## Finding the strain along [110] under uniaxial stress that gives Al2CoRu (P4/mmm) its target volume per atom

We want the strain along [110] under uniaxial stress at which the volume per atom of Al2CoRu (P4/mmm) comes to 12.27 Å³, give or take 0.01 Å³. Calculations with PBEsol in VASP should tell us. For this study, runs are limited to -1, 0, +1 and +2 %, with nothing in between.

Our first run is at 0 %. It comes out at 12.32 Å³. So far the result is too high. We know that stretching a crystal usually gives it more volume, so that points to -1 % as the next setting. It gives 12.27 Å³. That result is within the tolerance, which wraps up the search after two runs.